The task is to find, among 14 crystals that contain chlorine, one whose band gap is 3.0 eV within 0.3 eV. Calculations use HSE06 in PySCF, one crystal at a time. The geometries come from an earlier relaxation with PBE.

Each candidate's mean atomic mass is known beforehand, as listed below.

| candidate | structure | mean atomic mass (u) |
|---|---|---|
| Li2ICl | P4/mmm | 44.1 |
| Rb3BrCl2 | P-6m2 | 67.9 |
| Pb2SbCl | P3m1 | 142.9 |
| Tl2PdCl4 | P4/mmm | 93.9 |
| AlCl3 | ReO3 type | 33.3 |
| CsRbCl2 | P4/mmm | 72.3 |
| PbBrCl | Cmmm | 107.5 |
| RbClO4 | F-43m | 30.8 |
| Cs2PdCl4 | P4/mmm | 73.4 |
| Cd2PCl | P3m1 | 72.8 |
| CsPbI2Cl | Pmmm | 125.9 |
| AlCl3 | R-3c | 33.3 |
| LiCl | rock salt | 21.2 |
| LiCl | zinc blende | 21.2 |

Among crystals that contain chlorine, a higher mean atomic mass has mostly gone with a smaller band gap in earlier results, and the choice follows this.

First: LiCl (rock salt), with a band gap of 7.5 eV. Too high, so next is Tl2PdCl4, with its higher mean atomic mass (93.9 u). It comes out at 2.3 eV. On a straight line through the last two points, the target lies near a mean atomic mass of 84.1 u. Cs2PdCl4 (73.4 u) is nearest and yields 3.2 eV. This is the crystal the search was for, and no further candidate is checked.